Among 12 crystals that contain zirconium, which one has a formation energy of −2.4448 eV/atom, within 0.1000 eV/atom? I find out with PBEsol calculations in GPAW, one crystal at a time.

The table below lists the volume per atom of each candidate, taken from earlier calculations.

| candidate | structure | volume per atom (Å³) |
|---|---|---|
| ZrVSiC | P4/mmm | 13.702 |
| ZrHf2TiO8 | Pmm2 | 10.649 |
| Ba2ZrHfO6 | I4/m | 14.542 |
| ZrRh | CsCl type | 17.260 |
| Sr2ZrSnO6 | I4/m | 13.432 |
| Zr2HC | R-3m | 12.404 |
| BaY2Zr | P-6m2 | 31.755 |
| Ca2ZrTiO6 | P4mm | 12.977 |
| Zr2TiWSi4 | Pmm2 | 16.200 |
| ZrNbMo2Si4 | Pmmm | 15.267 |
| Zr2SiC | R-3m | 15.731 |
| Li2ZrMoO6 | R3 | 10.725 |

I choose the candidates using a trend from earlier results: among crystals that contain zirconium, the formation energy is mostly higher where the volume per atom is larger.

The first candidate is Zr2SiC, and its formation energy comes out as −0.8036 eV/atom. Too high. The next candidate should have a smaller volume per atom, so I pick ZrHf2TiO8 (10.649 Å³), which gives −3.3571 eV/atom. By a straight line through the two latest results, the target should lie at a volume per atom near 12.465 Å³. The remaining crystal closest to this is Zr2HC (12.404 Å³). Its result is −0.7884 eV/atom. The last two results, joined by a straight line, point to a volume per atom of about 11.272 Å³. I pick Li2ZrMoO6, the nearest remaining candidate with 10.725 Å³, which gives −2.5050 eV/atom. It matches the target of −2.4448 eV/atom within the tolerance, so this is the crystal I was looking for.